For Si5SnC6 (R3) we seek the biaxial strain in the (0001) plane that brings its mean nearest-neighbour distance to 1.885 Å, allowing a tolerance of 0.002 Å. The calculations are run with PBEsol in VASP. Runs are available at -1.6, -0.8, 0, +0.8 and +1.6 % only, so the answer must be sought among these settings.

We begin at 0 % and obtain 1.905 Å. Our value is too high at this stage. Since stretching a crystal usually moves its atoms apart, the next setting to try is -0.8 %, and it gives 1.895 Å. A linear estimate from the last two runs puts the target at roughly -1.60 %. The nearest setting we can use is -1.6 %, and there the result is 1.885 Å. We are within the tolerance, so the search is complete.